The aim is to identify the strain along [010] under uniaxial stress for which the volume per atom of NaLaZr2O6 (Imm2) equals 13.525 Å³ to within 0.020 Å³. This is addressed by calculations with SIESTA 5.4.2 at the PBEsol level. Runs are possible at -1, 0, +1 and +2 % only, and no other settings were considered.

Starting at +1 %, the calculation yields 13.490 Å³. The last value was found to be too low. This points to the side of +2 %, because stretching a crystal usually gives it more volume, and a value of 13.569 Å³ was obtained with that setting. The results for +1 % and +2 %, two adjacent settings, lie on either side of 13.525 Å³, and both lie outside the tolerance. +1 % gives the closest value, 13.490 Å³. A linear estimate between the two results places the target at about +1.4 %.